The aim is to find, by calculation with r2SCAN in the unnamed code, the biaxial strain in the (001) plane for which the band gap of Ta3NbO10 (Pm) equals 3.263 eV within 0.010 eV. For the structures themselves, a prior relaxation with LDA was used. Calculations are available at 0, +1.2, +2.4 and +3.6 % and at no other settings.

Starting at 0 % gives a value of 3.378 eV. The first run was placed at one end of the range of settings, and its result came out too high. Only settings on one side are left to try, so the search moves to +2.4 %, which gives 3.270 eV. Here the result agrees with the target of 3.263 eV to within the tolerance, and the search closes after two runs.